Screening crystals that contain tin for a target mean nearest-neighbour distance

Here we search for a mean nearest-neighbour distance of 1.2825 Å, within 0.0400 Å, among 15 crystals that contain tin. Candidates are calculated one at a time with PBE in ABINIT.

The following table gives the known mean atomic mass for each candidate.

| candidate | structure | mean atomic mass (u) |
|---|---|---|
| Si2Sn | antifluorite | 58.29 |
| SnO2 | Fd-3m | 50.24 |
| ZrSnPb2O6 | R3m | 72.03 |
| ZnPtSn2 | P-3m1 | 124.47 |
| Ca3Ga3Ge2SnH3 | R3 | 49.70 |
| Zr2PtSnS8 | C2/m | 62.73 |
| GeSn | zinc blende | 95.67 |
| Y2MgAu2Sn | P3m1 | 119.13 |
| CsKSnCl6 | F-43m | 55.94 |
| Cs2SnPbBr3Cl3 | Pm | 93.78 |
| K2SnH6O6 | R-3 | 19.93 |
| GeSnS2 | P4/mmm | 63.86 |
| BaSn2PbO6 | P4/mmm | 67.79 |
| BaCaSn2O6 | Fm-3m | 51.08 |
| ZrSn3C4 | P-43m | 61.92 |

We pick candidates with one trend in mind. In earlier results for crystals that contain tin, a higher mean atomic mass mostly came with a larger mean nearest-neighbour distance. The first candidate is BaSn2PbO6, and its mean nearest-neighbour distance comes out as 2.2398 Å. The result is above the target. We therefore pick a crystal with a lower mean atomic mass, K2SnH6O6 (19.93 u), and get 1.2999 Å. That meets the target of 1.2825 Å within the tolerance, so this is the crystal we wanted.